Screening crystals of space group P3m1 by effective electron mass

Goal: an effective electron mass of 0.33 mₑ, to within 0.08 mₑ. The candidates are 12 crystals of space group P3m1. r2SCAN+rVV10 calculations in VASP are run for one at a time. Structure relaxation was done separately, with r2SCAN. From earlier calculations, we already have the band gap for each candidate:

```
candidate   band gap (eV)
Al5BN6               4.67
AlGa5Sb6             0.48
ZnCd2HgTe4           0.63
Zn3Te2Se             1.13
ZnCd2HgS4            1.01
Al5GaAs3P3           1.63
ZrSi3C4              0.90
ZrHfTiO6             2.25
CaTiN2               1.88
MgZn7Se2S6           2.12
ZnCd2HgSe4           0.50
Al2In6AsP7           1.42
```

For crystals of space group P3m1, earlier results help. When the band gap is larger, the effective electron mass is mostly larger as well. The choice follows this trend.

We start with CaTiN2. The result is 2.23 mₑ. Too high. We move to a smaller band gap and pick AlGa5Sb6 (0.48 eV). The result is 0.03 mₑ. Linear estimate: band gap near 0.67 eV. Of the remaining crystals, ZnCd2HgTe4 is closest (0.63 eV). The calculation gives 0.06 mₑ. The value is below the target. Next is ZnCd2HgS4, with a larger band gap of 1.01 eV. It gives 0.13 mₑ. Too low. We move to a larger band gap and pick Al2In6AsP7 (1.42 eV). The result is 0.11 mₑ. The result for Al2In6AsP7 moved away from the target. The rule of thumb failed here. Band gap is not all that counts. The search goes on. Since the value lies below the target, we choose Al5GaAs3P3 for its larger band gap, 1.63 eV. Its result is 0.33 mₑ. Close enough. This is the crystal with a result near 0.33 mₑ, and no more candidates are needed.